**Which pressure yields the wanted lattice parameter b for NiPt3Si3Ge (Pm)**

Runs with PBEsol in VASP 6.6.1 search for the pressure that brings the lattice parameter b of NiPt3Si3Ge (Pm) to 3.5388 Å, within 0.0020 Å. The available settings are 0, 2.5, 5 and 7.5 GPa, and nothing in between can be run.

Run one: 0 GPa, giving 3.5670 Å.

The value so far is too high. Since pressure usually shortens the lattice parameters, the next setting is 5 GPa. It gives 3.5380 Å. Close enough to 3.5388 Å. The search stops after two runs.